The question is which share of Co replaced by Mn gives ZnCo3F8 (P2/m) a lattice parameter c of 9.7496 Å, to within 0.0200 Å. I answered it with SevenNet-0 calculations in SevenNet 0.13.0. Runs are only available at 0, 33.3, 66.7 and 100 %.

First run at 0 %, result 9.6128 Å.

The value from the first run, at the edge of the available settings, is too low. That leaves one direction only, and 66.7 % gives 9.7886 Å.

The target is bracketed by 0 % and 66.7 %. At 33.3 %, between them, the result is 9.7125 Å.

No setting reaches 9.7496 Å within the tolerance. 33.3 % and 66.7 % are neighbours and bracket it, but both miss. The closest is 33.3 % with 9.7125 Å, and a straight line between the two results crosses 9.7496 Å at about 50 %.

The table lists every run from above in the order it was made.

| share replaced (%) | c (Å) |
|---|---|
| 0 | 9.6128 |
| 66.7 | 9.7886 |
| 33.3 | 9.7125 |